**Finding the share of P replaced by As that gives AlIn4SbP4 (I-4) the wanted mean nearest-neighbour distance**

To find the share of P replaced by As that brings the mean nearest-neighbour distance of AlIn4SbP4 (I-4) to 2.509 Å, within a tolerance of 0.002 Å, a sequence of PBEsol calculations was run with VASP 6.6.1. Only the settings 0, 25, 50, 75 and 100 % are accessible to the calculations, which restricts the comparison to these points.

The opening run is made at 75 % and returns 2.532 Å.

Being too high, the value calls for a second run to find the direction, and at 25 % this yields 2.502 Å.

Since the results at 25 % and 75 % bracket the target, 50 %, lying between them, is tried next and yields 2.514 Å.

The search ended without a suitable setting. The target of 2.509 Å lies between the results for 25 % and 50 %, which are neighbours among the available settings, but neither falls within the tolerance. The closer of the two is 50 %, with 2.514 Å, and a straight line between the two results reaches the target at about 40 %.